# Finding the biaxial strain in the (001) plane that gives Ba2HfTiO6 (P4mm) its target in-plane stress

This memo tracks a search: for Ba2HfTiO6 (P4mm), what biaxial strain in the (001) plane brings the in-plane stress to −3.894 GPa within 0.700 GPa? Each run uses PET-OMat-S in UPET 0.3.1. Keep in mind that the calculations can only be done at -2.4, -1.2, +1.2 and +2.4 %.

At +2.4 %, the first result is 6.630 GPa.
So far the result is too high. We know that more stretching needs more tensile stress, so that points to +1.2 % as the next setting. It gives 3.507 GPa.
The straight line through the two most recent runs hits the target around −1.6 %. At −1.2 %, the nearest available setting, we get −3.897 GPa.
That result is within the tolerance, which wraps up the search after three runs.